## Search over biaxial strain in the (100) plane for a wanted in-plane stress in SiO2 (I4/mmm)

For SiO2 (I4/mmm), find the biaxial strain in the (100) plane that gives an in-plane stress of -1.990 GPa, within 0.300 GPa. Method r2SCAN, program unnamed. Runs are possible only at -2, -1, +1 and +2 %.

First run at +2 %: 3.640 GPa. The value is too high. Since more stretching needs more tensile stress, the next setting is -1 %, which gives -0.767 GPa.

The last two points, joined by a straight line, give about -1.8 %. Closest available is -2 %, giving -1.825 GPa. That meets the target of -1.990 GPa within tolerance after three runs. Search complete.

The runs are collected in the table below, earliest first.

```
strain (%)  in-plane stress (GPa)
2                           3.640
-1                         -0.767
-2                         -1.825
```